The aim here is to find the biaxial strain in the (10-10) plane at which GaAlN2 (P3m1) has a density of 4.77 g/cm³, within 0.01 g/cm³. The calculations use PBE in ABINIT 10.8.3. Runs exist for -2.4, -1.6, -0.8 and 0 % and for no other settings.

At 0 %, the first result is 4.61 g/cm³.

So far the result is too low. We know that stretching a crystal usually lowers its density, so the search moves to −0.8 %. That run gives 4.67 g/cm³.

The last two points, joined by a straight line, hit the target at about −2.13 %. At −2.4 %, the nearest setting on offer, the result is 4.77 g/cm³.

It is within the tolerance, so the search is done after three runs.